The aim is to find the strain along [1-100] under uniaxial stress at which TaVMoC2 (R3m) has a density of 9.884 g/cm³ (within 0.010 g/cm³), using PBE calculations carried out with VASP 6.6.1. Runs are restricted to 0, +1.5, +3 and +4.5 %.

A value of 10.100 g/cm³ is obtained in the first run, at 0 %. So far the result is too high, and stretching a crystal usually lowers its density. The search therefore moves to +1.5 %, where the value is 10.027 g/cm³. Joining the last two runs by a straight line gives an estimate of about +4.4 %, and the closest setting that can be used, +4.5 %, gives 9.879 g/cm³. Since this is within the tolerance, no further runs are needed, and the search is complete after three runs.